Which of 10 crystals that contain phosphorus has a band gap of 1.52 eV, within 0.07 eV? The band gap is calculated with MS2 in GPAW, one candidate at a time. The crystal structures were relaxed beforehand with PBE. The candidates and their known mean atomic masses are listed here.

```
candidate   structure  mean atomic mass (u)
AlIn3P4         P-43m                  61.9
Ga2AsP             C2                  61.3
In2PN            P3m1                  68.7
In4As3P          Amm2                  89.4
Ga5AsP4          Imm2                  54.7
Al3GaAs2P2       Pmm2                  45.3
In2SbP           P3m1                  95.6
LaP         rock salt                  84.9
GaP          wurtzite                  50.3
GaAlP2            R3m                  39.7
```

For crystals that contain phosphorus, earlier results indicate that the band gap is mostly smaller where the mean atomic mass is higher. This serves as a guide.

1. The search starts with GaAlP2, which gives 1.97 eV.
2. To bring the value down, a candidate with a higher mean atomic mass is taken: GaP, at 50.3 u. The result is 1.76 eV.
3. The last two results, taken on a straight line, point to a mean atomic mass near 62.4 u. The next candidate is therefore AlIn3P4, at 61.9 u, which gives 1.54 eV.

The result matches the target of 1.52 eV within the tolerance. This crystal is the one looked for.